Which of 10 crystals of space group Pmmm reaches a mean nearest-neighbour distance of 2.63 Å, within 0.01 Å? We compute candidates one by one using EAM in LAMMPS 22 Jul 2025. Each candidate comes with a known mean atomic mass, as follows:

| candidate | mean atomic mass (u) |
|---|---|
| PdPt3 | 172.9 |
| Fe2Ni3Au3 | 109.8 |
| FeCoNi4Pt2 | 92.5 |
| Fe3Ni8Au | 69.5 |
| Fe3Pd4Pt | 98.5 |
| Fe3Ni7PdPt | 73.3 |
| Fe2CoNi4Pt | 75.1 |
| Fe3Co3Pt2 | 91.8 |
| Fe2Ni5Pd | 63.9 |
| Ni3Pd2Pt3 | 121.8 |

Earlier results for crystals of space group Pmmm show that those with a higher mean atomic mass mostly have a larger mean nearest-neighbour distance. This guides the choice of candidates.

The calculation for Fe3Ni8Au, our first pick, gives 2.50 Å.

That is too low, so we move to a crystal with a higher mean atomic mass: Ni3Pd2Pt3, at 121.8 u. It gives 2.63 Å.

This crystal fits 2.63 Å, so the search closes after two runs.